At which share of Pt replaced by Cu does the density of Cd2Pt (antifluorite) reach 8.9 g/cm³, within 0.1 g/cm³? Calculations with PBEsol in the unnamed plane-wave code answer this. Sampling is restricted to 0, 25, 50, 75 and 100 %, with nothing in between.

The search begins at 50 %, with a result of 9.6 g/cm³. With the value above target and no direction yet known, a run at 25 % follows and yields 10.3 g/cm³.

Drawing a straight line through the last two points puts the target near 75 %, so 75 % comes next and gives 8.9 g/cm³. The target of 8.9 g/cm³ is met within the tolerance, and the search is complete after three runs.